### The lattice parameter b of Cd3Te2S (Cm) as a function of pressure: locating a target value

The aim here is to find the pressure at which the lattice parameter b of Cd3Te2S (Cm) comes to 4.4249 Å, within 0.0030 Å. Each step is an r2SCAN calculation run in VASP. Since calculations could be done at 0, 0.5, 1 and 2 GPa only, the question must be answered among these values.

Starting at 0 GPa, we find 4.4831 Å. The value so far is too high. Since pressure usually shortens the lattice parameters, the next setting to try is 0.5 GPa, which gives 4.4674 Å. A linear estimate based on the last two results gives about 1.85 GPa. The closest setting available is 2 GPa, and there the result is 4.4252 Å. This is within the tolerance, so the search ends here.